### Search of films that contain sulfur for a given ionisation energy

Target: an ionisation energy of 4.710 eV within 0.070 eV, among 11 films that contain sulfur. Each candidate is calculated in turn with PBE in the unnamed code.

For each candidate, the band gap from earlier calculations is as follows.

| candidate | crystal structure | film | band gap (eV) |
|---|---|---|---|
| In2CS(11-20) | R3m | 5.8 Å | 0.390 |
| LaHS(100) | P4/nmm | 16.3 Å | 0.520 |
| CdSO4(100) | Pmn2_1 | 16.4 Å | 2.773 |
| Zn3CdS4(11-20) | P3m1 | 7.8 Å | 2.267 |
| Zn6Cd2TeS7(11-20) | – | 8 Å, Te at the surface | 2.236 |
| Pb2SeS(110) | P4mm | 18.4 Å | 1.008 |
| Li3PSe2S2(100) | P-42_1m | 12.3 Å | 1.947 |
| AuPS4(100) | I-4 | 6.6 Å | 1.080 |
| Zn2Cd3S5(010) | Cm | 4.0 Å | 2.291 |
| SnPbSeS(11-20) | R3m | 8.5 Å | 1.085 |
| La4S3N2(100) | Pnnm | 6.8 Å | 1.557 |

For films that contain sulfur, earlier results link a larger band gap mostly to a higher ionisation energy. The search uses this to choose candidates.

The first candidate is Zn3CdS4(11-20), with an ionisation energy of 6.176 eV. Since the value is too high, the search moves to a smaller band gap: SnPbSeS(11-20) (1.085 eV), giving 4.538 eV. Too low, hence a larger band gap. La4S3N2(100), at 1.557 eV, gives 4.751 eV. The value falls inside the tolerance, so the search stops with this crystal.